This search goes through 11 point defects in crystals that contain silicon to find a substitution energy of 1.547 eV, within 0.200 eV. We calculate the substitution energy with PBE in VASP for one crystal at a time.

The table below lists the change in volume per atom of every candidate, taken from earlier calculations.

```
candidate,crystal structure,defect,change in volume (%)
Si3GeC4,P3m1,"B-doped, cell of 32 atoms",1.379
CoSi2,fluorite,"Cu-doped, cell of 24 atoms",1.264
Ni3Pd3Si2Ge,P-6,"Bi-doped, cell of 27 atoms",4.367
Si,diamond,"Ge-doped, cell of 54 atoms",0.240
Si3Ge3N8,P31c,"Sb-doped, cell of 28 atoms",4.675
SiC,P6_3mc,"P-doped, −1% biaxial strain in the (0001) plane, cell of 32 atoms",1.750
Zr3Cu4Si2,P-62m,"As-doped, cell of 27 atoms",0.403
Mg4SiGeO8,Ima2,"Cu-doped, cell of 28 atoms",0.651
Sc2Si2O7,C2/m,"Al-doped, cell of 33 atoms",1.458
TiSiO4,Cmmm,"Nb-doped, cell of 24 atoms",1.657
Mg4SiSnO8,F-43m,"Al-doped, cell of 28 atoms",0.454
```

To choose among the candidates, the search uses what earlier results show for point defects in crystals that contain silicon, namely that a larger change in volume per atom mostly comes with a higher substitution energy. For Sb-doped Si3Ge3N8, the first candidate, the calculated substitution energy is 6.085 eV. A smaller change in volume per atom should bring the value down, so we try Cu-doped CoSi2 (1.264 %) and find 1.454 eV. With this result, the search has found the crystal it needs.